# Matching a set bulk modulus: survey of crystals of space group I4/mmm

Which of 14 crystals of space group I4/mmm has a bulk modulus of 111 GPa, within 7 GPa? Candidates are calculated one by one, using PBEsol in VASP.

The volume per atom of each candidate is known from earlier calculations and is listed below.

```
candidate  volume per atom (Å³)
Sc3AlN4                    10.6
MoSi2                      13.3
SrAg2Si2                   19.6
Ti2MoCN2                    9.6
CsAuBr3                    32.9
MgAu2                      17.2
SrGa4                      20.5
LuRu2Si2                   15.9
Ta3Mo2                     16.6
VNi3                       10.8
Sn4PbSe5                   26.7
Ga2InN3                    10.6
Al2InN3                    10.0
Sc2SeO2                    14.5
```

For crystals of space group I4/mmm, previous results indicate that the bulk modulus is mostly lower where the volume per atom is larger. The choice of the next candidate follows this trend.

Starting with Ga2InN3, the bulk modulus comes out at 201 GPa.

Since the value is too high, the search moves to a larger volume per atom and takes MgAu2 (17.2 Å³), which yields 115 GPa.

The result lies within tolerance of the target of 111 GPa, so the search closes with this crystal.